For ZrRuN2 (R-3m), the task is to locate the biaxial strain in the (0001) plane that gives a density of 8.659 g/cm³, with a tolerance of 0.020 g/cm³. The runs are done with PBE in Quantum ESPRESSO. It is worth keeping in mind that the runs are limited to a fixed set of settings, namely -2, -1, 0, +1 and +2 %.

At 0 %, the starting point, the result is 8.566 g/cm³. As stretching a crystal usually lowers its density, and the present value is too low, the search moves towards -1 %. With this setting we obtain 8.671 g/cm³. Since this lies within the tolerance, no further runs are needed. In total the search took two runs.